Matching a target change in volume per atom within indium-doped crystals

Using PBEsol in the unnamed plane-wave code, the change in volume per atom was computed candidate by candidate to find, among 12 indium-doped crystals, one at 2.1 % within 0.1 %. The distance to the site's neighbours of each candidate, known from earlier calculations, is listed below.

```
candidate      crystal structure                      defect  mean distance to neighbours (Å)
GaAs                 zinc blende  In-doped, cell of 54 atoms                            2.581
SiSn5                      P-3m1  In-doped, cell of 36 atoms                            2.712
CaV2O5                      Pmmn  In-doped, cell of 32 atoms                            1.961
CuAgHgGeTe4                  I-4  In-doped, cell of 32 atoms                            2.783
MgCN2                       R-3m  In-doped, cell of 64 atoms                            2.372
ZnCdSn2O6                     R3  In-doped, cell of 40 atoms                            2.180
CdPbSeS                      R3m  In-doped, cell of 28 atoms                            2.716
Ag2HgSnTe2Se2               Fmm2  In-doped, cell of 32 atoms                            2.700
TiAg                      P4/nmm  In-doped, cell of 32 atoms                            2.919
GeSn                        P3m1  In-doped, cell of 24 atoms                            2.713
ZrZn2                cubic Laves  In-doped, cell of 24 atoms                            2.678
MgZnSi2O6                     R3  In-doped, cell of 40 atoms                            2.091
```

Among indium-doped crystals, a larger distance to the site's neighbours had mostly gone with a smaller change in volume per atom in earlier results, and this was used to select the next candidate. The search started with In-doped MgCN2 and obtained 1.8 %. This result was too low, so a crystal with a smaller distance to the site's neighbours was taken next: In-doped ZnCdSn2O6, with 2.180 Å, gave 0.2 %. With In-doped ZnCdSn2O6, the result moved in the wrong direction, which indicated that the distance to the site's neighbours was not all that counted. Further candidates were calculated. Since the value fell short of the target, the next candidate was chosen with a smaller distance to the site's neighbours. The calculation for In-doped CaV2O5 (1.961 Å) yielded 2.0 %. This crystal was therefore identified as the one sought, and the search ended after three runs.